Which of 11 crystals that contain tellurium has an effective electron mass of 0.066 mₑ, to within 0.009 mₑ, is determined by calculating one candidate after another with PBEsol+D3 in SIESTA 5.4.2. The band gap of each candidate, known from earlier calculations, is listed in the following table.

\begin{tabular}{lr}
\hline
candidate & band gap (eV) \\
\hline
InBiTeSe2 (R3m) & 0.34 \\
Li2Te (antifluorite) & 2.69 \\
Rb2Te (antifluorite) & 2.05 \\
Zn2HgTe2Se (I-4m2) & 0.37 \\
Zn4TeS3 (P3m1) & 0.41 \\
Mg2TeSe (Pmn2\_1) & 2.08 \\
Mg4TeS3 (P3m1) & 1.41 \\
Al3InHg2Te8 (C2) & 0.92 \\
ZnCd2Te3 (Pm) & 0.93 \\
GaAg2BTe2Se2 (C2) & 0.96 \\
Cd5Te4Se (I-4) & 0.78 \\
\hline
\end{tabular}

Candidates were chosen with reference to earlier results for crystals that contain tellurium, which show that a larger band gap mostly goes with a larger effective electron mass.

1. The search is started with GaAg2BTe2Se2, which gives 0.109 mₑ.
2. A crystal with a smaller band gap is required because the result lies above the target. Cd5Te4Se, with a band gap of 0.78 eV, is calculated next and gives 0.063 mₑ.

This crystal is thus the one sought, and no further candidates were calculated. In total, two runs were made.